For Si (diamond), the in-plane stress should come to −2.23 GPa, within 0.40 GPa. Calculations with SCC-DFTB in DFTB+ determine the biaxial strain in the (111) plane needed. Calculations are available only at the following settings: -2, -1, +1 and +2 %.

Starting at −2 %, the run gives −4.74 GPa.
So far the result is too low. It is known that more stretching needs more tensile stress. The search therefore continues with +1 % and obtains 2.18 GPa.
The linear estimate from the last two runs is about −0.9 %. We take −1 %, the nearest setting available, and obtain −2.31 GPa.
The search is complete, since the result now meets the target of −2.23 GPa within the tolerance. It used three runs.